Calculations with CHGNet 0.3.0 in the chgnet package were used to establish the share of Sb replaced by Bi at which Sb2Te3 (single layer) attained a mean nearest-neighbour distance of 3.0796 Å, with a tolerance of 0.0040 Å. The grid of settings comprised 0, 25, 50, 75 and 100 % only.

The initial setting was 50 %, giving 3.0253 Å. The value was too low. To establish which way to proceed, a second run was carried out at 25 %, with the result 3.0164 Å. As the last step had increased the distance to the target, the next run was made at 100 % instead, with the result 3.0801 Å. The value was within the tolerance, and the search was complete after three runs. Interpolation between the runs placed exactly 3.0796 Å at about 99.5 %.